## Biaxial strain in the (110) plane as a handle on the electron mean free path at 300 K of ScSb (rock salt)

At which biaxial strain in the (110) plane does the electron mean free path at 300 K of ScSb (rock salt) come to 25.09 nm, within 0.07 nm? Calculations with PBEsol in the unnamed plane-wave code answer this. You may choose from -1, -0.5, 0, +0.5 and +1 %, and no other settings are possible.

The search begins at +1 %, which gives 24.96 nm. Since the starting setting was an extreme one and its result came out too low, the search can only move in one direction. Trying 0 % gives 25.60 nm. Next comes +0.5 %, between 0 % and +1 %, whose results lie on either side of the target. It gives 25.30 nm. The search ends without a match. The settings +0.5 % and +1 % are next to each other among those available, and 25.09 nm falls between their results, but neither result is within the tolerance. The nearest is +1 % at 24.96 nm, and a linear interpolation puts the target at roughly +0.81 %.